# Finding a target surface energy among films that contain rhenium

In this part I wanted to find out which of 11 films that contain rhenium has a surface energy of 2.834 J/m², within 0.100 J/m². I calculated the surface energy for one candidate at a time with PBE in Quantum ESPRESSO.

Earlier calculations give the mean nearest-neighbour distance for every candidate. I list them below.

| candidate | crystal structure | film | mean nearest-neighbour distance (Å) |
|---|---|---|---|
| ReWB(110) | Fmmm | 6.1 Å | 2.28 |
| ReP3(001) | Pnma | 7.8 Å | 2.30 |
| ReW4(100) | C2/m | 19.4 Å | 2.66 |
| NbReSi4(100) | C2/m | 7.9 Å | 2.54 |
| RuRe(10-10) | P-3m1 | 9.5 Å | 2.64 |
| ZrRe2(10-10) | P6_3/mmc | 13.7 Å | 2.72 |
| Ni4ReMo(100) | C2/m | 7.6 Å | 2.51 |
| Sr2CoReO6(100) | I4/m | 5.6 Å | 1.92 |
| ReTeS(001) | F-43m | 15.3 Å | 2.49 |
| RhRe(110) | P4/mmm | 5.7 Å | 2.65 |
| Ta2RuRe(110) | Heusler | 6.8 Å | 2.70 |

Earlier results for films that contain rhenium show that those with a larger mean nearest-neighbour distance mostly have a higher surface energy. I used this to guide my choice. I began the search with Ni4ReMo(100) and obtained 2.467 J/m². Because the result was too low, I looked for a larger mean nearest-neighbour distance and chose RuRe(10-10) at 2.64 Å. I got 2.903 J/m². I took this crystal as the answer, having made two runs.